This search looks for the pressure that brings the mean nearest-neighbour distance of Al5CuAg4 (P-6m2) to 2.6924 Å, within 0.0020 Å, using PBEsol in VASP. The settings open to us are limited to 0, 1.5, 3 and 4.5 GPa.

The first run, at 0 GPa, gives 2.7034 Å.

Next run: 1.5 GPa, chosen because the value is too high and pressure usually brings the atoms closer together. It gives 2.6923 Å.

Target reached within the tolerance after two runs, so no further runs are needed.

An interpolation between runs puts exactly 2.6924 Å at about 1.49 GPa.